The question to be answered is which of 15 crystals that contain arsenic has a minimum direct gap of 5.11 eV, within 0.08 eV. The minimum direct gap is calculated for one candidate at a time with PBEsol in CP2K 2026.2. Prior to these calculations, each crystal structure was relaxed with r2SCAN. For all candidates, the mean atomic mass is known in advance. The values are as follows.

```
candidate           mean atomic mass (u)
Ga3AsP2 (P-4m2)                       58
Cd2As3I (C2/c)                        96
Al2SbAs (P3m1)                        63
Al5As3P2 (R3m)                        42
Al2In3As3P2 (Cm)                      69
Al3InSb3As (Cm)                       79
NbAsO4 (P-1)                          39
Al3InAsP3 (Cm)                        45
Ga2BSbAs2 (P3m1)                      70
BaCdAsF (P4/nmm)                      86
CaInAsSe (R3m)                        77
NaAsF6 (R-3)                          26
InPbAsSe (R3m)                       119
AlGa3As3P (Amm2)                      61
AlAs (zinc blende)                    51
```

Earlier results for crystals that contain arsenic show a tendency for a higher mean atomic mass to go with a smaller minimum direct gap, and this tendency guides the search.

1. The first candidate chosen is AlGa3As3P. Its minimum direct gap is calculated as 0.80 eV.
2. This is too low, so a crystal with a lower mean atomic mass is taken next: NbAsO4, whose mean atomic mass is 39 u. It gives 2.28 eV.
3. The value lies below the target. A candidate with a lower mean atomic mass is therefore needed, and NaAsF6, with 26 u, is calculated, giving 5.06 eV.

This result is within the tolerance of the target, so the search among the crystals is complete.